From a set of 15 films that contain titanium, a crystal with an ionisation energy of 4.819 eV, within 0.100 eV, is to be found. For this, r2SCAN calculations in the unnamed code are carried out on one candidate after another.

The table below lists the mean nearest-neighbour distance of each candidate, as obtained in earlier calculations.

```json
[
  {"candidate": "Sr2ZrTiO6(100)", "crystal structure": "I4/m", "film": "8.5 Å", "mean nearest-neighbour distance (Å)": 2.046},
  {"candidate": "Hf2Ti2SeO7(100)", "crystal structure": "–", "film": "12 Å, Se at the surface", "mean nearest-neighbour distance (Å)": 1.956},
  {"candidate": "TiZnO3(10-11)", "crystal structure": "R-3", "film": "8.4 Å", "mean nearest-neighbour distance (Å)": 1.856},
  {"candidate": "Ti2Pt2SiGe(11-20)", "crystal structure": "R3m", "film": "4.2 Å", "mean nearest-neighbour distance (Å)": 2.441},
  {"candidate": "SrTiO3(100)", "crystal structure": "I4/mcm", "film": "11.1 Å", "mean nearest-neighbour distance (Å)": 1.990},
  {"candidate": "TiGeO4(010)", "crystal structure": "Cmmm", "film": "12.9 Å", "mean nearest-neighbour distance (Å)": 1.859},
  {"candidate": "LiLaTiO4(100)", "crystal structure": "P4/nmm", "film": "9.4 Å", "mean nearest-neighbour distance (Å)": 2.017},
  {"candidate": "TiCoO3(0001)", "crystal structure": "R-3", "film": "14.0 Å", "mean nearest-neighbour distance (Å)": 1.895},
  {"candidate": "TiRuO4(010)", "crystal structure": "Cmmm", "film": "6.6 Å", "mean nearest-neighbour distance (Å)": 1.877},
  {"candidate": "HfTiNi2Sn2(110)", "crystal structure": "Pmn2_1", "film": "11.5 Å", "mean nearest-neighbour distance (Å)": 2.519},
  {"candidate": "TiNiGe(110)", "crystal structure": "half-Heusler", "film": "11.9 Å", "mean nearest-neighbour distance (Å)": 2.384},
  {"candidate": "ThTi2O6(010)", "crystal structure": "C2/m", "film": "7.6 Å", "mean nearest-neighbour distance (Å)": 1.886},
  {"candidate": "TiNiO3(10-11)", "crystal structure": "R-3", "film": "8.4 Å", "mean nearest-neighbour distance (Å)": 1.856},
  {"candidate": "TiS2(100)", "crystal structure": "Pca2_1", "film": "12.2 Å", "mean nearest-neighbour distance (Å)": 2.331},
  {"candidate": "MgTiO3(0001)", "crystal structure": "R-3", "film": "14.0 Å", "mean nearest-neighbour distance (Å)": 1.867}
]
```

For films that contain titanium, the ionisation energy is mostly lower where the mean nearest-neighbour distance is larger, according to earlier results. This relation informs the selection. The first calculation concerns HfTiNi2Sn2(110). Its ionisation energy comes out at 4.149 eV. As the value is too low, a candidate with a smaller mean nearest-neighbour distance is selected, namely TiS2(100), with 2.331 Å. Its result is 4.845 eV. This crystal is therefore the one sought, and the search ends here.